Among 10 crystals that contain lutetium, one with a band gap of 3.0 eV (tolerance 0.1 eV) is wanted. Candidates are calculated singly with LDA in GPAW. All calculations start from structures relaxed with HSE06. The table below lists the known mean atomic mass for every candidate.

```
candidate   structure  mean atomic mass (u)
LuYN2           P-3m1                  73.0
Lu4GeSnTe2        I-4                 143.3
Ba2LuRuO6       Fm-3m                  64.7
Lu2CdSiO6         R-3                  58.6
LaLu3Y2O9          Cm                  65.7
Lu2SnTe         I-42d                 149.1
Lu2GeTe         I-42d                 137.5
LuVO4        I4_1/amd                  48.3
LuMgNO         P4/mmm                  57.3
LaLuAl2O6      P4/mmm                  46.4
```

Earlier results for crystals that contain lutetium show that those with a higher mean atomic mass mostly have a smaller band gap. This guides the choice of the next candidate.

First, Lu2SnTe is calculated, giving a band gap of 0.3 eV.

Too low. The next candidate, LuYN2, has a lower mean atomic mass of 73.0 u and gives 0.0 eV.

Contrary to the rule of thumb, LuYN2 moved the result away from the target. The mean atomic mass alone does not decide. Since the value is too low, we choose LuVO4, whose mean atomic mass is lower at 48.3 u. The result is 2.9 eV.

This crystal matches the target of 3.0 eV, and the search ends after three runs.